We want the biaxial strain in the (110) plane at which ZnS (zinc blende) has a strain normal to the plane of 0.912 %. A deviation of up to 0.200 % is acceptable. The calculations use PBEsol in VASP 6.6.1. Runs are possible only at the settings -2, -1, +1 and +2 %.

The first run is at +1 %. It gives −0.731 %. We have a value that is too low. It is known that a crystal that is stretched in a plane usually gets thinner across it. That points the search toward −1 %. With −1 % we obtain 0.780 %. This lies within the tolerance, so we are done.